The task is to find which of 8 crystals of space group Pnma has a formation energy of -2.34 eV/atom, within 0.10 eV/atom. The formation energy is calculated for one candidate at a time, with SevenNet-l3i5 in SevenNet 0.13.0.

For all candidates, the mean atomic mass is known in advance. The values follow.

```
candidate  mean atomic mass (u)
LaBO3                        40
HfSi                        103
YNi                          74
NaMgF3                       21
Ni2Si                        48
LiNbO3                       30
CoReP                        92
PdGe                         90
```

Earlier results for crystals of space group Pnma show a trend. Those with a higher mean atomic mass mostly have a higher formation energy. This guides the choice. The rule applies only to crystals of space group Pnma.

NaMgF3 is calculated first. Its formation energy is -3.28 eV/atom.

The value falls short. A higher mean atomic mass should help. Ni2Si has 48 u and gives -0.57 eV/atom.

A linear estimate from the last two results points to a mean atomic mass near 30 u. The closest candidate left is LiNbO3, with 30 u. Its result is -2.40 eV/atom.

The match is found. The search ends here, after three runs.